Here, 13 films with (110) faces are candidates for a band gap of 3.274 eV, with a tolerance of 0.200 eV. Their band gaps are calculated singly with r2SCAN, run in GPAW 26.7.0, until one fits. The table below lists the candidates together with their mean nearest-neighbour distance, as obtained in earlier calculations.

| candidate | crystal structure | film | mean nearest-neighbour distance (Å) |
|---|---|---|---|
| SrS(110) | rock salt | 4.2 Å | 2.8136 |
| SrCaTe2(110) | P4/mmm | 16.2 Å | 3.2280 |
| NaBr(110) | rock salt | 8.4 Å | 2.8740 |
| KCl(110) | – | 8 Å, K at the surface | 3.2260 |
| CsCl(110) | CsCl type | 8.4 Å | 3.5561 |
| BAs(110) | zinc blende | 15.2 Å | 2.0504 |
| BSb(110) | zinc blende | 3.7 Å | 2.1821 |
| YN(110) | rock salt | 10.3 Å | 2.2756 |
| Ti2AlCu(110) | Pmmm | 4.6 Å | 2.5781 |
| CdGeP2(110) | I-42d | 6.1 Å | 2.3442 |
| BeSiAs2(110) | I-42d | 11.3 Å | 2.2653 |
| TaP(110) | I4_1md | 5.9 Å | 2.4599 |
| NaI(110) | rock salt | 9.1 Å | 3.1122 |

The choice of candidates is guided by a trend seen in earlier results for films with (110) faces, in which a larger mean nearest-neighbour distance is mostly accompanied by a larger band gap. The first calculation, for BeSiAs2(110), yields 0.701 eV. Since the value is too low, the next candidate should have a larger mean nearest-neighbour distance. NaBr(110), with 2.8740 Å, gives 4.458 eV. A linear estimate from the last two results gives a mean nearest-neighbour distance of about 2.6822 Å. Ti2AlCu(110) is nearest among those left. Its mean nearest-neighbour distance is 2.5781 Å, and it gives 0.000 eV. Linear estimation gives a mean nearest-neighbour distance of about 2.7954 Å for the target. Among the candidates left, SrS(110) lies nearest at 2.8136 Å, and its result is 3.174 eV. The result identifies this crystal as the one sought, which concludes the search.